**Search among films with (10-10) faces for a crystal with a prescribed electron affinity**

The search concerned 11 films with (10-10) faces. An electron affinity of 3.459 eV, with a tolerance of 0.080 eV, was to be found, and the candidates were calculated one at a time at the SCAN level with VASP 6.6.1. The crystal structures had been relaxed beforehand with r2SCAN.

The candidates are listed below together with their band gap, taken from earlier calculations.

```
candidate       crystal structure              film  band gap (eV)
CdS(10-10)               wurtzite            14.3 Å            1.7
NaLaTe2(10-10)               R-3m             7.9 Å            1.9
SiC(10-10)                 P6_3mc  10.7 Å, H-capped            2.9
ZnPbSeS(10-10)             P6_3mc            10.2 Å            1.3
Sc2InN3(10-10)              P-3m1             8.4 Å            0.4
MgTe(10-10)              wurtzite             7.9 Å            3.0
InN(10-10)               wurtzite            12.3 Å            0.3
Zr2HfS6(10-10)              P-3m1             8.1 Å            1.6
ZnS(10-10)               wurtzite            13.1 Å            2.7
HfGeO4(10-10)              P6_3mc             5.2 Å            1.5
SiGe(10-10)              wurtzite  16.9 Å, H-capped            0.9
```

Among films with (10-10) faces, a larger band gap has mostly been found together with a smaller electron affinity in earlier results. The choice of the next candidate is guided by this. The search was started with InN(10-10). Its electron affinity was found to be 4.962 eV. The value exceeds the target. Accordingly, NaLaTe2(10-10), whose band gap is larger at 1.9 eV, was calculated next and yielded 3.568 eV. Since the last result was too high, a candidate with a larger band gap was taken. For ZnS(10-10) (2.7 eV), 3.491 eV was obtained. This crystal meets the tolerance and is recorded as the result of the search, which required three runs.